Which of the 12 crystals of space group Pc has a maximum zone-centre phonon frequency without LO shift of 430 cm⁻¹? A result within 20 cm⁻¹ is accepted, and the maximum zone-centre phonon frequency without LO shift is obtained for each candidate separately from PET-MAD-S 1.6 calculations in UPET 0.3.1.

For all candidates, the mean atomic mass is known in advance. The values are as follows.

| candidate | mean atomic mass (u) |
|---|---|
| ZrWSe4 | 98 |
| HfWS4 | 82 |
| ZrWS4 | 67 |
| WSnO5 | 55 |
| CdPdP4 | 57 |
| AlGaAsN | 46 |
| TaNbN2 | 75 |
| TaNbAsP | 95 |
| HfWO4 | 71 |
| Zn2SiGeN4 | 36 |
| TaNbAs2 | 106 |
| Ru2SnSeS2 | 77 |

Among crystals of space group Pc, a higher mean atomic mass has mostly been found to go with a lower maximum zone-centre phonon frequency without LO shift. The choice of candidates is guided accordingly.

The first candidate is CdPdP4, and its maximum zone-centre phonon frequency without LO shift is found to be 456 cm⁻¹.

Since the result exceeds the target, the next candidate should have a higher mean atomic mass. HfWO4 is chosen (71 u), and 688 cm⁻¹ is obtained.

Against expectation, HfWO4 has taken the search further from the target. Thus the mean atomic mass alone does not decide the outcome, and further candidates must be tried. As the result is too high, TaNbAsP is taken next, its mean atomic mass of 95 u being higher. The calculation gives 356 cm⁻¹.

As the result is too low, HfWS4 is taken next, its mean atomic mass of 82 u being lower. The calculation gives 443 cm⁻¹.

This crystal meets the target within the tolerance, and no further candidates are examined after four runs.